# Volume per atom of NbMoTe2Se2 (P-6m2) as a function of pressure

At which pressure does the volume per atom of NbMoTe2Se2 (P-6m2) equal 22.67 Å³, within 0.09 Å³? vdW-DF-cx calculations in SIESTA are used to answer this. Runs are available at 0, 1.5, 3 and 4.5 GPa and at no intermediate or further settings.

The first calculation is done at 0 GPa and gives 23.34 Å³. It is known that pressure lowers the volume per atom. With the current value too high, this points to 3 GPa as the next setting. The run gave 22.05 Å³.

A linear estimate from the last two results gives about 1.6 GPa. The closest setting that can be used is 1.5 GPa, and it gives 22.62 Å³. This is sufficiently close to the target of 22.67 Å³, so the search ends after three runs.